This entry determines, by MACE-MPA-0 calculations in MACE, the biaxial strain in the (0001) plane at which Ta2CN (P3m1) attains a density of 12.566 g/cm³ within 0.020 g/cm³. For this question I am restricted to runs at -3, -2, -1 and 0 %.

The first run, at -1 %, gives 12.466 g/cm³. With the value too low at this point, I use the fact that stretching a crystal usually lowers its density. Accordingly I run -2 % next, which gives 12.568 g/cm³.

This is within the tolerance, so I stop here. If I interpolate between the runs, exactly 12.566 g/cm³ falls at roughly -1.98 %.